For NiPtSiGe (Pm), we look for the pressure that gives a mean nearest-neighbour distance of 2.331 Å within 0.002 Å. The mean nearest-neighbour distance is calculated with SCAN, using VASP. The available settings are 0, 5, 10 and 15 GPa. Values between them cannot be run.

Starting at 0 GPa, the calculation gives 2.349 Å. At this point the result is too high. It is known that pressure usually brings the atoms closer together. Applying this, the next setting is 10 GPa, and the run gives 2.316 Å.

A straight line through the last two runs reaches the target at about 5.5 GPa. The nearest available setting is 5 GPa, and it gives 2.330 Å. The value is close enough to the target of 2.331 Å, so no further run is needed.